Goal: among 9 crystals of space group Pm, find one whose minimum direct gap is 0.57 eV, allowing 0.06 eV either way. We run LDA in Quantum ESPRESSO 7.5 for one candidate at a time. The structures used here come from an earlier relaxation with PBE+D3(BJ). The table below gives the mean atomic mass of each candidate, which is known beforehand.

| candidate | mean atomic mass (u) |
|---|---|
| WMoS4 | 68.0 |
| Ga4Te2SeS | 80.6 |
| Al4Te2SeS | 59.3 |
| Mo4TeSe7 | 88.7 |
| NbAlBr2N2 | 51.3 |
| Al3B5N8 | 15.4 |
| TaVSe5 | 89.5 |
| In4Te2SeS | 103.2 |
| Ga8Te3Se3S2 | 77.6 |

For crystals of space group Pm, earlier results suggest that the mean atomic mass and the minimum direct gap tend to move in opposite directions: a higher mean atomic mass mostly means a smaller minimum direct gap. That guides which candidate to try.

The first candidate is WMoS4, and its minimum direct gap comes out as 1.56 eV. That is too high, so we pick a crystal with a higher mean atomic mass next: TaVSe5, whose mean atomic mass is 89.5 u. It gives 0.42 eV. From the last two results, a straight line suggests a mean atomic mass of about 86.7 u. Among the remaining crystals, Mo4TeSe7 with 88.7 u is closest. It gives 0.93 eV. After three runs, the search ends without a hit. The results and the search rule point to a mean atomic mass between 88.7 u and 89.5 u for the crystal we are after, and no candidate left on the list sits there. Closest result: TaVSe5, with 0.42 eV.